## Finding a crystal with a given Young's modulus among crystals of space group P-6m2

This search looks among 10 crystals of space group P-6m2 for a Young's modulus of 94.37 GPa within 3.00 GPa. Candidates are taken one by one, and each is calculated with EAM in LAMMPS 22 Jul 2025.

The table below gives the volume per atom for each candidate, taken from earlier calculations.

\begin{tabular}{lr}
\hline
candidate & volume per atom (Å³) \\
\hline
AlAg & 17.03 \\
Ag3Pd & 16.49 \\
Fe3Pd & 12.69 \\
Ni5Pd & 11.76 \\
PdPt5 & 15.13 \\
Co3Pd & 12.21 \\
Co5Pd & 11.88 \\
CoAg3 & 15.67 \\
TiCo2Ag & 14.38 \\
TiCo4W & 12.93 \\
\hline
\end{tabular}

Among crystals of space group P-6m2, a larger volume per atom has mostly gone with a lower Young's modulus in earlier results. This guides which candidate to try next. The first candidate is PdPt5, and its Young's modulus comes out as 169.45 GPa. The value is too high. AlAg, whose volume per atom is larger at 17.03 Å³, comes next and gives 73.36 GPa. We next take Ag3Pd, whose volume per atom of 16.49 Å³ is closest to the linear estimate of 16.61 Å³ from the last two results. It gives 95.12 GPa. This crystal therefore meets the target of 94.37 GPa, and the search is complete.